Finding the strain along [0001] under uniaxial stress that gives Co3NiCu (R3m) a specified density

This problem asks for the strain along [0001] under uniaxial stress that brings the density of Co3NiCu (R3m) to 9.000 g/cm³, within 0.007 g/cm³. Each run is a SevenNet-0 calculation in SevenNet. Calculations can be carried out only at the following settings: -1.6, -0.8, 0, +0.8 and +1.6 %.

The first run, at 0 %, gives 8.937 g/cm³. The result so far is too low, and since stretching a crystal usually lowers its density, the setting -1.6 % is the appropriate next step. It gives 9.003 g/cm³. This lies within the tolerance of the target value, and no further runs are needed. An interpolation between the runs places the exact value of 9.000 g/cm³ at about -1.527 %.